**Which of the crystals that contain tin reaches a given band gap**

This part of the data set asks which of 16 crystals that contain tin has a band gap of 8.07 eV, within 0.30 eV. The band gap is calculated for one candidate at a time with HSE06 in the unnamed plane-wave code.

The search uses the mean atomic mass of each candidate, already known and given in this table.

```
candidate                  mean atomic mass (u)
CeSnO4 (P4/nmm)                              54
ZrSnO4 (Pmma)                                46
Sn3Pb (I-42d)                               141
PdSn2 (fluorite)                            115
BaSnO3 (cubic perovskite)                    61
Li6SiSn2F18 (P3)                             24
RhSn2 (fluorite)                            113
Zr4TiSn3O16 (Pmm2)                           43
Au5Sn (R32)                                 184
Li2SnF6 (P321)                               27
ZrSnPb2O6 (Pmm2)                             72
GeSn3 (I-42d)                               107
ZnSnSbP (Cc)                                 84
SnTe (rock salt)                            123
SiGe2Sn3N8 (Cm)                              46
Si6GeSn5N16 (P1)                             38
```

Among crystals that contain tin, earlier results suggest that the band gap mostly falls as the mean atomic mass rises. The search uses this to choose the next candidate. The first candidate is ZrSnO4, and its band gap comes out as 3.57 eV. The last result is too low, so a crystal with a lower mean atomic mass is next: Li6SiSn2F18, whose mean atomic mass is 24 u. It gives 8.21 eV. With this result the search is complete. It took two runs in total.